Search among crystals that contain gallium for a given effective electron mass

Candidates are 11 crystals that contain gallium. Want effective electron mass at 0.45 mₑ, within 0.03 mₑ. SCAN in GPAW, one at a time. Note on geometry. Relaxed earlier with PBE, a different method.

The table lists the minimum direct gap for each candidate. These values come from earlier calculations.

| candidate | minimum direct gap (eV) |
|---|---|
| Cs2GaAgCl6 (P-3m1) | 2.665 |
| AlGaIn2O6 (R3) | 2.558 |
| GaIn3S6 (R3) | 0.806 |
| AlGa2AsP2 (P3m1) | 1.465 |
| Ga3AlAs4 (Pm) | 0.674 |
| Al5GaN6 (P31m) | 4.239 |
| Al3GaS6 (R3) | 2.486 |
| Ga8As7P (Cm) | 0.611 |
| Ga4AsP3 (Cm) | 1.556 |
| AlGa2SbP2 (I-4m2) | 0.664 |
| AlGaInN3 (Cm) | 1.621 |

For crystals that contain gallium, a larger minimum direct gap mostly goes with a larger effective electron mass. That is from earlier results. We use it to pick the next candidate.

First candidate: GaIn3S6. Effective electron mass: 0.08 mₑ.

This is below the target, so a crystal with a larger minimum direct gap is next: Cs2GaAgCl6, with 2.665 eV. It gives 0.79 mₑ.

Linear estimate: minimum direct gap near 1.775 eV. Nearest remaining candidate is AlGaInN3, at 1.621 eV. Got 0.18 mₑ.

Linear estimate for minimum direct gap: 2.083 eV. Al3GaS6 is closest among those left, with 2.486 eV. Value 0.72 mₑ.

Result: none. Wanted a crystal with a minimum direct gap between 1.621 eV and 2.486 eV. This follows from the results so far and the rule that guided the search. No remaining candidate has a value there. Al3GaS6 was nearest, at 0.72 mₑ.